The bulk modulus of Zn2TeS (P3m1) is to reach 71.8 GPa, within 0.6 GPa, by choice of the biaxial strain in the (0001) plane. Runs use PBEsol in Quantum ESPRESSO 7.5. The settings open to calculation are -3, -2, -1 and 0 %, and no others.

At -2 % the result is 68.2 GPa. Too low. With one run the direction is unknown, so a second run is made at -1 %: 64.3 GPa.

A straight line through the last two runs reaches the target at about -2.9 %. The nearest available setting, -3 %, gives 72.2 GPa. This meets the target within the tolerance. The search ends after three runs.